At which pressure does the mean nearest-neighbour distance of Sc4Ga3BN8 (Pm) reach 1.8916 Å, within 0.0010 Å? This section answers the question with PBE calculations in VASP. Calculations are available at 0, 1.5, 3 and 6 GPa and at no other settings.

The search begins with a run at 1.5 GPa, which gives 1.8971 Å. To correct a value that is too high, we use the fact that pressure usually brings the atoms closer together. This leads to 3 GPa, and the run gives 1.8920 Å. With this result close enough to 1.8916 Å, the search ends after two runs.